# Volume per atom of Zn2SiSnO6 (R3) as a function of biaxial strain in the (0001) plane

We search for the biaxial strain in the (0001) plane that brings the volume per atom of Zn2SiSnO6 (R3) to 10.348 Å³. The tolerance is 0.020 Å³. All runs use PBEsol in VASP. The runs are limited to -1.2, 0, +1.2 and +2.4 %.

We start at 0 %. The result is 10.186 Å³.

The current value is too low. The next setting follows from physics, because stretching a crystal usually gives it more volume. We choose +1.2 %. It yields 10.343 Å³. This result meets the target. The search stops after two runs.